Selection by Debye temperature within a set of crystals that contain silicon

Among 8 crystals that contain silicon, the crystal with a Debye temperature of 1037.37 K, within 10.00 K, was searched for by calculating candidates individually with PET-MAD-S 1.6 in UPET 0.3.1. For reference, the previously calculated mean nearest-neighbour distance of each candidate is given in the table.

| candidate | structure | mean nearest-neighbour distance (Å) |
|---|---|---|
| TiMoSiC | R3m | 2.24 |
| Si3N4 | I-43d | 1.74 |
| Si4SnC | Imm2 | 2.20 |
| Cu2SiTe3 | Imm2 | 2.54 |
| HfMoSi | P3m1 | 2.53 |
| SiGeSn6 | P-4m2 | 2.71 |
| Si3Sn | P-4m2 | 2.44 |
| Si3Ge5Pb2 | I-4m2 | 2.49 |

Earlier data for crystals that contain silicon suggest that the mean nearest-neighbour distance and the Debye temperature vary in opposite directions: where the mean nearest-neighbour distance is larger, the Debye temperature is mostly lower. The choice of candidates followed this pattern.

The search started with Si4SnC, yielding 499.49 K. To raise the value, a candidate with a smaller mean nearest-neighbour distance was selected. Si3N4, with 1.74 Å, gave 1037.68 K. The calculation for Si3N4 gave 1037.68 K, which satisfies the target of 1037.37 K. In total, two runs were required.